Which biaxial strain in its plane gives CoIrCl6 (single layer) a minimum direct gap of 0.989 eV, to within 0.006 eV? This is determined by calculations with PBE in GPAW 26.7.0. Only the settings 0, +0.75, +1.5 and +2.25 % are available for runs.

A first calculation at +2.25 % yields 0.917 eV. Because the first run sat at the edge of the range and its value was too low, the search can only move in one direction. +1.5 % is next and yields 0.944 eV. The last two results, joined by a straight line, reach the target at about +0.25 %. At 0 %, the nearest available setting, the result is 0.999 eV. Since the results at 0 % and +1.5 % bracket the target, a run at +0.75 %, between them, comes next. It yields 0.971 eV. Between the neighbouring settings 0 % and +0.75 % the result passes through 0.989 eV, yet neither is within tolerance. The nearer of the two is 0 %, giving 0.999 eV. The linear estimate for the target is about +0.27 %.